I sought, among 12 crystals that contain niobium, a crystal with a formation energy of -2.2593 eV/atom within 0.1000 eV/atom. The formation energy was computed with PBE in CP2K 2026.2, one candidate at a time. The table below gives the mean nearest-neighbour distance for each candidate, as obtained in earlier calculations.

| candidate | structure | mean nearest-neighbour distance (Å) |
|---|---|---|
| Ta2Nb4C3 | C2/m | 2.19 |
| Li4YNbO6 | C2 | 2.06 |
| TiNbSi2Ge2 | F222 | 2.60 |
| NbSi2C3 | Imm2 | 1.93 |
| LuNbPb2O6 | Fm-3m | 2.21 |
| NbMo | P2/m | 2.73 |
| NaLiNb2O6 | R3 | 1.98 |
| NbMoO5 | Amm2 | 1.90 |
| NbSn2BiO6 | P4/mmm | 2.25 |
| Nb4Se3 | R-3m | 2.68 |
| TaNbSe5 | Pmn2_1 | 2.40 |
| NbW | Cmme | 2.75 |

For crystals that contain niobium, previous results indicate that the formation energy is mostly higher when the mean nearest-neighbour distance is larger. This tells me which candidate to take next.

The first candidate is Ta2Nb4C3, with a formation energy of -0.5770 eV/atom.

Since the value exceeds the target, the next candidate should have a smaller mean nearest-neighbour distance. I chose NbMoO5 (1.90 Å) and obtained -2.2180 eV/atom.

With this, I have found the crystal sought. The search took two runs.